This search concerns 10 crystals that contain zirconium, of which one with a mean nearest-neighbour distance within 0.03 Å of 2.77 Å is to be found. Each candidate is evaluated separately in VASP with PBE. The mean atomic mass of each candidate is already known and is listed below.

```
candidate	structure	mean atomic mass (u)
ZrCrCN	R3m	42
ZrSi2Ge2C	Cm	51
Zr4H5	P-42m	41
ZrSnO4	P2/c	46
ZrHfSi2	Cmmm	81
ZrHfMo4N6	R3	61
ZrSe	NiAs type	85
ZrMoCS	P-6m2	58
ZrAg3B2	P6/mmm	73
Zr2TiNbSi4	Pmmm	54
```

Among crystals that contain zirconium, a higher mean atomic mass has mostly been found together with a larger mean nearest-neighbour distance in earlier results, and the search is guided accordingly. A first calculation for ZrMoCS gave a mean nearest-neighbour distance of 2.32 Å. As the last result is too low, ZrSe, with a higher mean atomic mass (85 u), was calculated next and gave 2.76 Å. The value falls within the tolerance, so the search was stopped at this crystal.